Target effective electron mass among crystals of three elements

This page records a search among 15 crystals of three elements for an effective electron mass of 0.208 mₑ, within 0.020 mₑ. Each candidate is calculated in turn with PBE in GPAW 26.7.0. The calculations were done on structures that had previously been relaxed with PBEsol.

The band gap of each candidate, known from earlier calculations, is listed in the table below.

```
candidate         structure  band gap (eV)
AlInAs2               P-4m2            0.7
Si2GeO6                C222            4.7
Na5InSe4             P2_1/m            1.5
YGaN2                 P-4m2            0.4
Hf2In2O7               C2/m            2.7
BeHgS2                P-4m2            1.2
CsSrF3     cubic perovskite            6.5
CaSi6N8                Imm2            3.2
CaZnSe2                P3m1            1.4
Cs2PbO3                Cmcm            1.7
Al3Sb2As               P3m1            0.4
Li8PbO6                 R-3            2.6
Zn4Te3Se               P3m1            0.7
AlNO4                  P2_1            5.6
Mg3TeS2                P31m            2.3
```

For crystals of three elements, earlier results indicate that the effective electron mass is mostly larger when the band gap is larger. This trend was applied when selecting candidates. A first calculation for BeHgS2 yields 0.169 mₑ. With the result below the target, CaZnSe2 is calculated next, as its band gap of 1.4 eV is larger. This yields 0.146 mₑ. For CaZnSe2, the value moved away from the target, contrary to the rule of thumb. The band gap is therefore not the only factor, and the search goes on. Since the value is too low, a larger band gap is looked for. Cs2PbO3 (1.7 eV) is chosen and gives 0.472 mₑ. The value lies above the target, and a candidate with a smaller band gap is taken: Na5InSe4 (1.5 eV), which gives 0.212 mₑ. The search is complete at this point. The crystal sought is this one, found after four runs.